The target is a transverse strain of 0.18 % for Mo2SeS3 (P3m1), within 0.02 %. We calculate with PBE+D3(BJ) in VASP to locate the strain along [1-100] under uniaxial stress that gives it. Runs are available at -1, -0.5, +0.5 and +1 % and at no other setting.

The search begins at +1 %, which gives -0.18 %. With the value too low, the study turns to the side that the physics favours, because a crystal that is stretched in one direction usually shrinks across it. It runs -0.5 % and obtains 0.09 %. A straight line through the last two runs reaches the target at about -1.00 %. The nearest available setting, -1 %, gives 0.18 %. That meets the target of 0.18 % within the tolerance, and the search stops after three runs.